To find the biaxial strain in the (001) plane for which the minimum direct gap of GeO2 (rutile) equals 4.39 eV within 0.01 eV, we run a series of PBE0 calculations in VASP 6.6.1. All calculations start from structures that had already been relaxed with PBEsol. We can run calculations at -0.5, 0, +0.5 and +1 %, and at no other settings.

At 0 %, the starting point, the result is 4.34 eV. The value is below the target. One run alone cannot tell us the direction, so we try +1 % next and obtain 4.23 eV.

A straight line through the last two runs reaches the target at about -0.45 %. The nearest available setting is -0.5 %, which gives 4.39 eV. This meets the tolerance, and the search ends here, having taken three runs in total.

For reference, every run described above is collected in the following table, in the order it was carried out.

```
strain (%)  minimum direct gap (eV)
0                              4.34
1                              4.23
-0.5                           4.39
```